I search for the thickness of a film with (001) faces that gives Co2Pd (Immm) a mean nearest-neighbour distance of 2.488 Å (tolerance 0.001 Å), calculating with PET-OMat-S in UPET. My calculations are restricted to 4, 7.9, 11.9 and 15.8 Å, so the answer has to come from those runs.

I start at 4 Å, which gives 2.474 Å. Result of the first run too low, and that run used the extreme setting at its end of the range. So I can only move one way. 11.9 Å gives 2.496 Å.

The target is bracketed by 4 Å and 11.9 Å. Next run at 7.9 Å: 2.488 Å. That is inside the tolerance, and I need no further runs.